### A target volume per atom for Mg2PBr (R3m): search over the biaxial strain in the (11-20) plane

The biaxial strain in the (11-20) plane is sought at which the volume per atom of Mg2PBr (R3m) reaches 27.645 Å³, within 0.050 Å³. This is answered by calculations with PBE in VASP 6.6.1. Only the settings -3, -2, -1 and 0 % are available for runs.

First, 0 % is tried. It gives 28.349 Å³.

The present value is too high. The side to search is set by a known relation: stretching a crystal usually gives it more volume. Accordingly -2 % is used. It yields 27.613 Å³.

This is within the tolerance, and the search ends.